## The ionisation energy of films with (010) faces and the search for a target value

For 13 films with (010) faces, an ionisation energy of 5.39 eV is sought, within 0.10 eV. One candidate at a time is calculated, using PBE in GPAW 26.7.0.

The mean nearest-neighbour distance of each candidate is known from earlier calculations. The values are listed below.

```
candidate       crystal structure    film  mean nearest-neighbour distance (Å)
LiInSe2(010)               Pna2_1   4.3 Å                               2.5035
SrMgF4(010)                Cmc2_1  14.7 Å                               2.0710
MgSn2O3(010)               P2_1/m   4.0 Å                               2.0839
Bi3Sb(010)                     Cm   9.1 Å                               3.0245
Ga3Sb2As(010)                Imm2   6.4 Å                               2.5760
Al3AsP2(010)                 Imm2   5.9 Å                               2.3769
ZnSiN2(010)                Pna2_1   6.3 Å                               1.7701
Cd4SeS3(010)                   Cm   4.2 Å                               2.4901
Ge4SnTe4S(010)                 Cm   6.3 Å                               2.6488
Pb5SeS4(010)                 C2/m   6.4 Å                               2.7457
Ag2GeS3(010)               Cmc2_1   3.5 Å                               2.2725
HfSnO4(010)                  Cmmm  10.3 Å                               2.0397
InCuSeS(010)                   Cc  12.1 Å                               2.3760
```

The choice is guided by earlier results for films with (010) faces. In these, a larger mean nearest-neighbour distance mostly went with a lower ionisation energy.

For Bi3Sb(010), taken first, an ionisation energy of 4.27 eV is found.

The value is too low. The next candidate, Ge4SnTe4S(010), has a smaller mean nearest-neighbour distance (2.6488 Å). For it, 4.91 eV is obtained.

From a straight line through the last two results, about 2.3670 Å is expected for the mean nearest-neighbour distance. InCuSeS(010) is nearest among those left, with 2.3760 Å. It gives 5.03 eV.

Too low a value is found. Next comes Ag2GeS3(010), whose mean nearest-neighbour distance is smaller, at 2.2725 Å. The result is 5.42 eV.

This crystal meets the requirement. The search is finished after four runs.